Which biaxial strain in the (010) plane gives Ir2RuWO8 (Cmmm) a mean nearest-neighbour distance of 1.975 Å, within 0.001 Å? We answer this with PBE calculations in VASP. The answer has to come from a fixed set of settings, because runs are possible only at -1, -0.5, 0, +0.5 and +1 %.

The first run, at 0 %, gives 1.964 Å.

So far the result is too low. We know that stretching a crystal usually moves its atoms apart. This points us to +1 %, and the run there gives 1.975 Å.

This is within the tolerance, so the search stops here.